Finding the biaxial strain in the (110) plane that sets the strain normal to the plane of BaTiO3 (P4mm)

For BaTiO3 (P4mm) we seek the biaxial strain in the (110) plane that brings its strain normal to the plane to −0.487 %, allowing a tolerance of 0.100 %. The calculations are run with PBEsol in VASP 6.6.1. The settings at which a run can be made are -2, -1, +1 and +2 %, and none besides.

At −1 % the calculation gives 0.524 %.
Our value is too high at this stage. Since a crystal that is stretched in a plane usually gets thinner across it, the next setting to try is +2 %, and it gives −0.982 %.
From a linear estimate, about +1.0 % should hit the target. The closest available setting is +1 %, and its result is −0.508 %.
The value is now close enough to −0.487 %, and no further runs are needed.